### Search over pressure for a prescribed band gap of BeTe (zinc blende)

The pressure is varied until the band gap of BeTe (zinc blende) equals 3.015 eV to within 0.010 eV. Each run is a calculation with PBE0@PBE in GPAW. The crystal structures used in these calculations had previously been relaxed with PBEsol. The set of admissible settings is restricted to 0, 2, 4 and 6 GPa.

An initial calculation at 0 GPa yields 3.246 eV.

At the extreme setting used first, the computed value is too high. The remaining settings lie on a single side, and 2 GPa is taken next. It gives 3.161 eV.

Fitting a straight line to the two most recent runs gives an estimate of about 5.4 GPa. The nearest setting that can be used is 6 GPa, where the result is 3.009 eV.

The deviation from 3.015 eV is within the tolerance. The search is therefore complete after three runs.